Finding a crystal with a chosen bulk modulus among crystals that contain indium

Which of 14 crystals that contain indium has a bulk modulus of 72.83 GPa, within 6.00 GPa? To find out, I calculated the bulk modulus with PET-OMAD-S+D3(BJ) in UPET for one candidate after another. The table below lists the mean nearest-neighbour distance of each candidate, taken from earlier calculations.

\begin{tabular}{lrr}
\hline
candidate & structure & mean nearest-neighbour distance (Å) \\
\hline
AlGa7In4As6P6 & P1 & 2.409 \\
GaInN2 & R-3m & 2.173 \\
Ga4InN5 & I-4m2 & 1.962 \\
Al5InP6 & Cm & 2.356 \\
In2AsP & P3m1 & 2.546 \\
AlGaInSbAs2 & C2 & 2.506 \\
AlInBiP & Pm & 2.511 \\
Al2Ga5InS8 & P3m1 & 2.337 \\
Y3Sc2InN6 & P-3m1 & 2.310 \\
YAl2In2N5 & Cm & 1.970 \\
Al2GaInSb4 & P1 & 2.643 \\
Y2Al3In3N8 & R-3m & 2.195 \\
Ga2In3AsP4 & Imm2 & 2.431 \\
GaInSb2 & F-43m & 2.672 \\
\hline
\end{tabular}

For crystals that contain indium, the earlier data suggest a pattern: the mean nearest-neighbour distance and the bulk modulus mostly move in opposite directions. So when I needed a lower bulk modulus, I looked at candidates with a larger mean nearest-neighbour distance.

First I calculated Al2GaInSb4 and got 51.78 GPa. That is too low, so I moved to a crystal with a smaller mean nearest-neighbour distance: In2AsP, at 2.546 Å. It gave 64.08 GPa. From a linear estimate through the last two results, the target lies near a mean nearest-neighbour distance of 2.477 Å. The closest remaining candidate is AlGaInSbAs2, at 2.506 Å. It gave 60.09 GPa. Here AlGaInSbAs2 went the wrong way, contrary to the rule of thumb. Clearly more than the mean nearest-neighbour distance matters, and I went on from there. Since the result was too low, the next candidate needed a smaller mean nearest-neighbour distance. I chose Ga2In3AsP4, with 2.431 Å, and got 71.84 GPa. Since this result is within the tolerance, I stopped here. This is the crystal the search was for.